Selecting from crystals that contain tantalum by Debye temperature

Calculations with PET-OMat-S in UPET 0.3.1, one candidate at a time, are to find which of 10 crystals that contain tantalum has a Debye temperature of 340.49 K within 10.00 K. The following table gives, for each candidate, the mean nearest-neighbour distance obtained in earlier calculations.

\begin{tabular}{lr}
\hline
candidate & mean nearest-neighbour distance (Å) \\
\hline
Zr2TaCo2Si3 (Cmc2\_1) & 2.4318 \\
Ta2Nb2CrN5 (P-6m2) & 2.1971 \\
TaNb3O8 (Cmmm) & 2.0312 \\
TaAsP (C2/m) & 2.5684 \\
Ta3V2CrC6 (P-6) & 2.0265 \\
TaMo2CN2 (P3m1) & 2.1858 \\
TaPt2Mo5 (P-4m2) & 2.5827 \\
TaNb3N4 (P-6m2) & 2.2216 \\
TaNb2V3N6 (P-6) & 1.9941 \\
Ta3Nb3C2N4 (Pmm2) & 2.2282 \\
\hline
\end{tabular}

Earlier results for crystals that contain tantalum show that those with a larger mean nearest-neighbour distance mostly have a lower Debye temperature. The choice of candidate follows this rule. The first candidate is Ta3Nb3C2N4, with a Debye temperature of 616.00 K. Since the result lies above the target, the next candidate should have a larger mean nearest-neighbour distance. The choice is TaPt2Mo5 (2.5827 Å), giving 312.60 K. Drawn through the last two results, a straight line meets the target at a mean nearest-neighbour distance of about 2.5501 Å. Nearest among those left is TaAsP, at 2.5684 Å. It yields 370.15 K. No untried candidate has a mean nearest-neighbour distance between 2.5684 Å and 2.5827 Å, the interval indicated by the results and by the rule guiding the search. The search therefore stops, with the 312.60 K of TaPt2Mo5 as the nearest result.